The task is to find the pressure at which the lattice parameter c of HfGeO4 (I4_1/a) reaches 10.15 Å, within 0.02 Å. This is answered by calculations with r2SCAN in VASP. The settings for which runs can be made are limited to 0, 5, 10 and 20 GPa. Values between or beyond these cannot be calculated.

A first run is made at 0 GPa. It gives 10.48 Å. It is known that pressure usually shortens the lattice parameters. As the value so far is too high, the next setting lies on the side this indicates, and the run at 10 GPa gives 10.30 Å.

Taking the last two runs and assuming a straight line, the target is expected near 18.3 GPa. The nearest possible setting is 20 GPa, and it gives 10.16 Å. This is within the tolerance, and the search ends here.